Among 12 crystals of space group P4_2/mnm, we calculate the maximum zone-centre phonon frequency without LO shift of one candidate at a time with PBEsol in Quantum ESPRESSO, looking for one within 20 cm⁻¹ of 365 cm⁻¹.

The volume per atom of every candidate is known from previous calculations. Here they are:

| candidate | volume per atom (Å³) |
|---|---|
| HfO2 | 12.398 |
| MgS | 23.509 |
| ZnO | 12.328 |
| Ge | 25.946 |
| GaN | 11.918 |
| MgSe | 27.292 |
| GeO2 | 9.394 |
| Ta2ZnO6 | 11.447 |
| MgO | 12.443 |
| Li2TiF6 | 10.619 |
| MgTe | 34.865 |
| CaTa2O6 | 12.505 |

Past results for crystals of space group P4_2/mnm point the way, since a larger volume per atom in these crystals has mostly come with a lower maximum zone-centre phonon frequency without LO shift.

1. The search begins with MgSe, giving 310 cm⁻¹.
2. Since the value falls short, we look for a smaller volume per atom and choose Ge, with 25.946 Å³. Its result is 288 cm⁻¹.
3. So Ge went the wrong way. The rule of thumb does not always hold, and the volume per atom is only part of the picture. Since the value falls short, we look for a smaller volume per atom and choose CaTa2O6, with 12.505 Å³. Its result is 874 cm⁻¹.
4. Drawing a straight line through the last two points suggests a volume per atom of roughly 24.180 Å³. The nearest remaining candidate is MgS (23.509 Å³), which gives 364 cm⁻¹.

That settles it: this crystal is the one we were after.